Calculations with PBE in VASP determine at which biaxial strain in the (0001) plane the density of Al7As5P2 (R3m) comes to 3.21 g/cm³ within 0.01 g/cm³. The available settings are limited to -1, -0.5, 0, +0.5 and +1 %.

The first run, at -0.5 %, gives 3.28 g/cm³. The current value is too high. Since stretching a crystal usually lowers its density, the next run uses 0 % and gives 3.26 g/cm³. The last two runs define a straight line that meets the target at about +1.25 %. We therefore calculate at +1 %, the nearest option, which gives 3.21 g/cm³. This lies within the tolerance of the target, and the search ends here.